Among 12 crystals that contain silicon, we look for a longitudinal speed of sound of 9.0 km/s within 0.1 km/s. Candidates are run one after another, with r2SCAN in the unnamed plane-wave code. For each candidate, the mean nearest-neighbour distance is known from earlier calculations:

```
candidate      structure  mean nearest-neighbour distance (Å)
ZrHfSiGe          P4/mmm                                 2.70
NbRuSi      half-Heusler                                 2.55
Mo2SiGe3            Amm2                                 2.64
Mg4HfSiO8          F-43m                                 1.87
TiMoSi2Ge2          F222                                 2.54
Si3Ge               P3m1                                 2.37
Si3Sn5             P-43m                                 2.65
PdSi                Pnma                                 2.43
W2SiC             P4/mmm                                 2.35
HfWSi               P3m1                                 2.54
YAgSi              P-62m                                 2.78
MgZnSi4O10          Amm2                                 1.73
```

For crystals that contain silicon, those with a larger mean nearest-neighbour distance mostly have a lower longitudinal speed of sound. We use this to choose the next candidate.

The first candidate is Mg4HfSiO8. Its longitudinal speed of sound comes out as 7.3 km/s. That falls short. A smaller mean nearest-neighbour distance should help, so we take MgZnSi4O10 with 1.73 Å. It yields 9.0 km/s. The result meets the target of 9.0 km/s, so this is our crystal.